### Controlling the volume per atom of As (R-3m) with the strain along [1-100] under uniaxial stress: a worked exercise

Our target is a volume per atom of 20.795 Å³ for As (R-3m), with a tolerance of 0.020 Å³. The quantity to vary is the strain along [1-100] under uniaxial stress. Calculations are done with PBE+D4 in CP2K. The allowed settings are -2.4, -1.2, 0, +1.2 and +2.4 %, and no others.

A first calculation at 0 % yields 20.886 Å³. Physics helps here: stretching a crystal usually gives it more volume. The current value is too high. So we move to -2.4 %. Its result is 20.718 Å³. From the last two points, a straight line predicts the target at roughly -1.3 %. We choose -1.2 %, which is closest. The result is 20.807 Å³. The value matches the target within the tolerance. The search is complete after three runs.